I searched for the share of C replaced by P that gave Zr3Ta4C7 (C2/m) a lattice parameter a of 14.08 Å within 0.02 Å, calculating each setting with PET-OMat-S in UPET. The set of settings open to calculation was 0, 4.76, 7.14 and 14.29 %, and nothing else.

I started at 14.29 %, which gave 14.41 Å.

The result from the first run, made at an end setting, was too high. Because no setting existed past that end, the search could only continue in one direction, and 7.14 % gave 14.23 Å.

Drawing a straight line through the last two results put the target at roughly 1.2 %, so I ran the closest available setting, 0 %. It gave 14.08 Å.

That matched the target of 14.08 Å within the tolerance, so I stopped.

The table below lists every run from above, in the order it was made.

```json
[
  {"share replaced (%)": 14.29, "a (Å)": 14.41},
  {"share replaced (%)": 7.14, "a (Å)": 14.23},
  {"share replaced (%)": 0, "a (Å)": 14.08}
]
```